# Picking a crystal by its mean nearest-neighbour distance from crystals of three elements

Task: among 10 crystals of three elements, find one with a mean nearest-neighbour distance of 2.47 Å ± 0.02 Å. Each candidate is calculated separately with r2SCAN in VASP. For all candidates, the mean atomic mass is known in advance:

| candidate | mean atomic mass (u) |
|---|---|
| Ag4BrCl3 (P-43m) | 77.2 |
| Nb4AsP3 (C2) | 67.4 |
| In4PN3 (P6_3mc) | 66.5 |
| AlCo6P4 (P-6m2) | 45.9 |
| KCu4Se3 (P4/mmm) | 66.3 |
| Ni3PtGe4 (P4/mmm) | 82.7 |
| TiVC2 (P4/mmm) | 30.7 |
| NbMoB4 (P6/mmm) | 38.7 |
| TaNbBi2 (Cm) | 173.0 |
| TiSnO4 (Cmmm) | 38.4 |

In earlier results for crystals of three elements, mean atomic masses and mean nearest-neighbour distances mostly rise together: a higher mean atomic mass, a larger mean nearest-neighbour distance. The selection follows this trend.

Starting with Ag4BrCl3, the mean nearest-neighbour distance comes out at 2.61 Å. The value exceeds the target, so the next candidate has a lower mean atomic mass. KCu4Se3, at 66.3 u, gives 2.56 Å. A straight line through the last two results gives a target mean atomic mass of about 46.7 u. AlCo6P4, at 45.9 u, is the closest one left and yields 2.24 Å. The search for the target of 2.47 Å ends without a result. Based on the results and the guiding rule, the mean atomic mass should be between 45.9 u and 66.3 u. None of the untried candidates has a value there. The best result was 2.56 Å, for KCu4Se3.